Using the unnamed code with PBEsol, I determine at which strain along [100] under uniaxial stress the minimum optical phonon frequency of Ba2LaNbO6 (C2/m) is 65.19 cm⁻¹, to within 0.20 cm⁻¹. The protocol allows runs at -2, -1, 0, +1 and +2 % and at no other settings.

My first calculation is at 0 %, with a result of 64.23 cm⁻¹. The value is too low, but I do not yet know the direction. At +1 %, I obtain 59.59 cm⁻¹. Since the last step moved away from the target, I turn to -1 %. The result is 65.19 cm⁻¹. With this the target is met, and I close the search after three runs.